## AlF3 (R-3c): finding the biaxial strain in the (0001) plane that gives the wanted lattice thermal conductivity at 300 K

At what biaxial strain in the (0001) plane does the lattice thermal conductivity at 300 K of AlF3 (R-3c) reach 18.30 W/(m K), within 0.20 W/(m K)? We answer this with PBEsol calculations in VASP 6.6.1. The calculations can be done at -3, -1.5, 0 and +1.5 %. No other settings are available.

Our first setting is +1.5 %. It gives 16.23 W/(m K). Since the first setting was at the end of the list and gave a value that is too low, the remaining settings all lie on one side. We take −1.5 %. The result is 18.34 W/(m K). Target met: −1.5 % gives 18.34 W/(m K). In total we made two runs. To hit exactly 18.30 W/(m K), interpolation between the runs suggests about −1.44 %.